Screening crystals of space group I4mm for a target formation energy

The question is which of 12 crystals of space group I4mm has a formation energy of −0.341 eV/atom, within 0.080 eV/atom. I calculate the formation energy for one candidate at a time with r2SCAN in GPAW. Known beforehand is the mean atomic mass of each candidate, as listed here:

| candidate | mean atomic mass (u) |
|---|---|
| Cs2AgBiI5Br | 129.7 |
| LaIrGe3 | 109.8 |
| K2SnI4BrCl | 91.1 |
| Rb2SnI4BrCl | 101.4 |
| HgPb2Te2Se | 158.2 |
| Cs2SnBr5Cl | 91.1 |
| SrPtSi3 | 73.4 |
| Cs2InAgClF5 | 61.9 |
| AlWMo | 102.3 |
| Cs2SnI4BrCl | 111.9 |
| Rb2KAsClF5 | 41.5 |
| SrPd2BiAs | 116.9 |

Earlier results for crystals of space group I4mm show that those with a higher mean atomic mass mostly have a higher formation energy. I use this to guide the choice of the next candidate.

For the first candidate, Cs2AgBiI5Br, the result is −1.201 eV/atom. The last value is too low. I continue with HgPb2Te2Se, whose mean atomic mass of 158.2 u is higher, and get −0.368 eV/atom. This crystal is the one I was looking for, so the search ends here.